To find the biaxial strain in the (001) plane giving ScAlO3 (C2/m) a density of 3.31 g/cm³ (tolerance 0.01 g/cm³), a series of PET-OMat-S calculations was carried out in UPET. Runs can be carried out at 0, +1.5, +3 and +4.5 %, and nowhere in between.

The initial calculation, at +4.5 %, returns 3.23 g/cm³. At this stage the result is too low. It is known that stretching a crystal usually lowers its density, so the search moved to +3 %, which gave 3.31 g/cm³. This meets the target within the tolerance, so the search is complete after two runs.